# Search over share of Cd replaced by Zn for a given formation energy of Cd5SeS4 (Imm2)

For Cd5SeS4 (Imm2), the formation energy depends on the share of Cd replaced by Zn. Runs with r2SCAN in GPAW find the share of Cd replaced by Zn that gives −0.832 eV/atom, within 0.008 eV/atom. Only the settings 0, 20, 60, 80 and 100 % can be computed.

Run 1 is at 0 %. It gives −0.804 eV/atom. The value from the first run is too high. That run used an extreme setting, so only one direction is left. We take 20 % next. The result is −0.827 eV/atom. The result is close enough to the target. No further run is needed.